## Finding the thickness of a film with (001) faces that gives HfTa2C3 (Immm) a target density of states near the Fermi level

We want to find the thickness of a film with (001) faces that brings the density of states near the Fermi level of HfTa2C3 (Immm) to 0.560 states/eV per atom, give or take 0.020 states/eV per atom, using r2SCAN in the unnamed plane-wave code. Runs can be done at 4.8, 9.6, 14.4 and 19.2 Å, but not at any setting in between or beyond.

The first run, at 9.6 Å, gives 0.342 states/eV per atom. We are below the target, and with only one run we cannot say which way to go. Trying 19.2 Å gives 0.258 states/eV per atom. That moved away from the target, so we turn around and try 4.8 Å, which gives 0.572 states/eV per atom. That falls close enough to 0.560 states/eV per atom, and the search is done.